The question here is at which strain along [11-20] under uniaxial stress the volume per atom of TaNb2N3 (P-6m2) reaches 10.76 Å³, within 0.01 Å³. I answer it with calculations using PBEsol in VASP. Runs are possible only at the following settings: -2, -1, 0, +1 and +2 %.

The first run, at +1 %, gives 10.71 Å³.

The value so far is too low. Since stretching a crystal usually gives it more volume, the next run moves to +2 %, which gives 10.76 Å³. This meets the target of 10.76 Å³ within the tolerance, which ends the search.